Si2Ge3Sn (Imm2): solving for the biaxial strain in the (001) plane at a wanted density

The aim is the biaxial strain in the (001) plane at which Si2Ge3Sn (Imm2) has a density of 4.60 g/cm³ (tolerance 0.01 g/cm³). Runs were done with MACE-MPA-0 in MACE. There are no runs outside -2.4, -1.2, 0, +1.2 and +2.4 %, so intermediate settings cannot be checked.

A first run at 0 % yields 4.56 g/cm³. Current result: too low. Stretching a crystal usually lowers its density, so the correction points one way, and -2.4 % is the next run. It gives 4.66 g/cm³. From a linear estimate the target lies at about -1.0 %, so next is -1.2 %, the closest available. It gives 4.61 g/cm³. This meets the target within the tolerance. Total: three runs.

Each run mentioned above is listed below, in the order it was performed.

```
strain (%)  density (g/cm³)
0                      4.56
-2.4                   4.66
-1.2                   4.61
```